The following question is considered: which of 13 crystals that contain arsenic has an elastic constant C11 of 33 GPa, within 6 GPa? The elastic constant C11 is obtained with SevenNet-0 in SevenNet, one candidate after another.

The table below lists the formation energy of the candidates, as obtained in earlier calculations.

```
candidate              formation energy (eV/atom)
CaIn2AsP (P6_3mc)                          -0.602
AlInAsP (P3m1)                             -0.370
Ca2Al3As3 (P4mm)                           -0.456
TiRhAs (half-Heusler)                      -0.852
Ga2In3As3N2 (R3m)                           0.062
Li2NbAsO6 (R3)                             -1.991
Ga5SbAs2P2 (R3m)                           -0.310
In5As4P (I-4)                              -0.225
AlGa3In2As6 (P3m1)                         -0.314
TaAs (I4_1md)                              -0.476
CrPtAs (P-62m)                             -0.191
Li2Cu4BiAsO8 (P4mm)                        -1.083
Li3AsO4 (I4/mmm)                           -1.722
```

In earlier results for crystals that contain arsenic, the elastic constant C11 mostly falls as the formation energy rises, a higher formation energy going with a lower elastic constant C11. This trend guides the selection.

The first candidate is TaAs, for which an elastic constant C11 of 247 GPa is obtained. A crystal with a higher formation energy is needed because the last value is too high. The choice falls on Ga2In3As3N2 (formation energy 0.062 eV/atom), which gives 35 GPa. The target is met by Ga2In3As3N2, for which 35 GPa is obtained. In all, two runs were required.